### Adjustment of biaxial strain in its plane toward a set electron affinity for Bi2Sb4Te3Se6 (single layer)

At which biaxial strain in its plane does the electron affinity of Bi2Sb4Te3Se6 (single layer) come to 4.749 eV, within 0.030 eV? This was answered with PBE calculations in VASP 6.6.1. Runs were possible only at -2.4, -1.2, 0, +1.2 and +2.4 %.

At -1.2 %, the first run gave 4.667 eV. One run below the target left the direction open, so the next was made at +1.2 %. It gave 4.962 eV. The last two results, joined by a straight line, pointed to about -0.5 %. The nearest setting was 0 %, which gave 4.813 eV. Results for the neighbouring settings -1.2 % and 0 % fell on either side of 4.749 eV, both outside the tolerance, so no setting was found. Interpolating linearly gave about -0.5 %. The closest run was 0 %, with 4.813 eV.

The runs were carried out in the following order.

```
strain (%)  electron affinity (eV)
-1.2                         4.667
1.2                          4.962
0                            4.813
```